Which biaxial strain in the (010) plane gives Ti4NbN5 (C2/m) the density we want

The question is at which biaxial strain in the (010) plane the density of Ti4NbN5 (C2/m) reaches 6.08 g/cm³, within 0.01 g/cm³. I answer it with PBEsol calculations in VASP. The available runs cover -1, 0, +1 and +2 %, with nothing in between.

At +2 %, the first run comes out at 6.00 g/cm³. The value so far is too low. Since stretching a crystal usually lowers its density, I move to +1 %, which gives 6.08 g/cm³. This lies within the tolerance, so I stop the search.